### Reaching a wanted density in GaAlAs2 (Pmc2_1) by adjusting the share of As replaced by P

We now ask at which share of As replaced by P the density of GaAlAs2 (Pmc2_1) reaches 3.437 g/cm³, to within 0.070 g/cm³, and we answer this with calculations using LDA in GPAW. The calculations, however, can be carried out only at 0, 25, 50, 75 and 100 %, so any answer has to come from among these settings.

The first run, at 25 %, gives 4.285 g/cm³. The value is above the target, but from one run alone we cannot tell in which direction to go. A second run at 0 % gives 4.580 g/cm³. By a linear estimate from the last two runs, the target should lie at about 97 %. The run at 100 %, the nearest setting available, gives 3.279 g/cm³. With the target enclosed by the runs at 25 % and 100 %, we choose 75 %, which lies between them, and the calculation gives 3.636 g/cm³. The target of 3.437 g/cm³ falls between the results for 75 % and 100 %, two adjacent settings, and neither is close enough to count. We therefore report the closer one, 100 %, with 3.279 g/cm³, and note that a linear estimate puts the target at about 89 %.